Target: a strain normal to the plane of 1.4 % for HfCo6Si2Ge4 (P-6m2), within 0.1 %. Parameter: biaxial strain in the (11-20) plane. Method: PBEsol in VASP 6.6.1. Settings other than -2, -1, +1 and +2 % cannot be run.

A first calculation at +2 % yields -1.2 %. So far the value is too low. It is known that a crystal that is stretched in a plane usually gets thinner across it. The next setting is therefore -1 %, which gives 0.7 %. A straight line through the last two runs reaches the target at about -2.1 %. The nearest available setting is -2 %, which gives 1.4 %. This meets the target of 1.4 % within the tolerance, and the search stops here.

All runs are summarised below in the order of execution.

| strain (%) | normal strain (%) |
|---|---|
| 2 | -1.2 |
| -1 | 0.7 |
| -2 | 1.4 |